Setting the share of Nb replaced by Ta to reach a target density in LiNbO3 (R3c)

At which share of Nb replaced by Ta does the density of LiNbO3 (R3c) come to 5.08 g/cm³, within 0.10 g/cm³? We answered this with MACE-MPA-0 calculations in MACE 0.3.16. Only 0, 25, 50, 75 and 100 % are available as settings for the runs.

We started at 50 %. This gives 5.81 g/cm³. Too high. The next run, at 75 %, shows which way to go: it gives 6.51 g/cm³. From a straight line through the last two results, the target lies at about 24 %. At 25 %, the closest setting, the value is 5.10 g/cm³. The search stops here, since the result matches 5.08 g/cm³ within the tolerance.

The table summarizes the runs described above in chronological order.

| share replaced (%) | density (g/cm³) |
|---|---|
| 50 | 5.81 |
| 75 | 6.51 |
| 25 | 5.10 |